**Choosing the strain along [110] under uniaxial stress that gives SrSnO3 (I4/mcm) a target onset of strong absorption**

We want the strain along [110] under uniaxial stress that brings the onset of strong absorption of SrSnO3 (I4/mcm) to 3.431 eV, with a tolerance of 0.008 eV. To find it, we run calculations with PBEsol in VASP 6.6.1 at several settings. Only the settings -3.6, -2.4, -1.2 and 0 % are open to us, so we work with these.

The first run, at 0 %, gives 3.326 eV. We began at one end of the range and got a value below the target. The search can only continue in one direction now. Trying -2.4 % gives 3.433 eV. That is within the tolerance of the target, so no further runs are needed. Interpolated between the calculated points, the exact value of 3.431 eV falls near -2.36 %.